Progress on adjusting share of Mg replaced by Li to bring the mean nearest-neighbour distance of MgAg (CsCl type) to a target value

Using PBEsol in GPAW 26.7.0, we search for the share of Mg replaced by Li that brings the mean nearest-neighbour distance of MgAg (CsCl type) to 2.720 Å, accepting any result within 0.007 Å. We can run the calculation at 0, 33.3, 66.7 and 100 %, but not at settings between these values.

A first run at 100 % yields 2.701 Å.

The first run already used the setting at the end of the range, and its value came out too low. Only settings on one side remain, so the next run used 66.7 %, which gave 2.719 Å. The value is within the tolerance, and we stopped the search at this point, after two runs in total.